**Identification of a crystal with a specified estimated Vickers hardness among crystals of space group Cm**

For 13 crystals of space group Cm, the task is to find one whose estimated Vickers hardness equals 4.1 GPa within 0.1 GPa, by calculating the estimated Vickers hardness of single candidates in SevenNet with SevenNet-0.

For each candidate, the bulk modulus has been obtained in earlier calculations. These values are listed here.

```
candidate	bulk modulus (GPa)
Al2Ga3Sb4As	46.5
AlIn5P6	59.4
AlGaInSb3	40.8
Al4In4P7N	71.1
Si2Ge2Sn	56.6
Si7Ge4C	75.7
Al8SbP7	81.9
Ga6SbAsP4	66.6
AlIn2As3	49.1
Si5Sn7	48.5
In6SbAs4P	41.0
Al2In2BP5	82.0
Al2In3BP6	72.6
```

For crystals of space group Cm, earlier results indicate that the estimated Vickers hardness is mostly higher where the bulk modulus is higher. The candidates are chosen on this basis.

A first calculation for Al2Ga3Sb4As gave an estimated Vickers hardness of 2.7 GPa. As the last result is too low, Al4In4P7N, with a higher bulk modulus (71.1 GPa), was calculated next and gave 4.3 GPa. A linear estimate from the last two points places the target near a bulk modulus of 68.0 GPa. The closest remaining candidate is Ga6SbAsP4, at 66.6 GPa, which yielded 4.2 GPa. With this result inside the tolerance, the search among the crystals was concluded after three runs.